**Selecting from crystals of space group R3m by elastic constant C13**

Find which of 11 crystals of space group R3m has an elastic constant C13 within 7.00 GPa of 268.46 GPa. Each candidate is calculated in turn, using PET-OMat-S in UPET.

Earlier calculations give the volume per atom of each candidate, listed below.

```
candidate    volume per atom (Å³)
TaVWC2                     11.597
Cd5Hg3Se4S4                28.297
MnAlSbS                    25.848
In5Sb3As2                  33.735
KVSe2                      24.080
BaNiIr2                    22.961
TiTa2Nb2N5                 10.686
Co3Sn2SeS                  16.278
CoCuPt2                    13.805
AlGa3InP5                  21.931
HfTiSi                     19.266
```

Among crystals of space group R3m, a larger volume per atom has mostly gone with a lower elastic constant C13 in earlier results, and we use this to choose.

The calculation for Cd5Hg3Se4S4, taken first, gives 31.60 GPa. The value is too low. Moving to a smaller volume per atom, TiTa2Nb2N5 (10.686 Å³) gives 265.82 GPa. The result agrees with the target of 268.46 GPa within the tolerance, so this is the crystal sought.